**Search over biaxial strain in the (001) plane for a target density in Sn (I4_1/amd)**

The question addressed here is what biaxial strain in the (001) plane gives Sn (I4_1/amd) a density of 6.91 g/cm³, within 0.01 g/cm³. It is answered by a sequence of PBE calculations in SIESTA. Calculations are available only at the following settings: -1, 0, +1 and +2 %.

Starting at 0 %, the value obtained is 6.82 g/cm³. So far the result is too low. It is known that stretching a crystal usually lowers its density. The search therefore moves to -1 %, which yields 6.91 g/cm³. With this result inside the tolerance, the search is complete after two runs.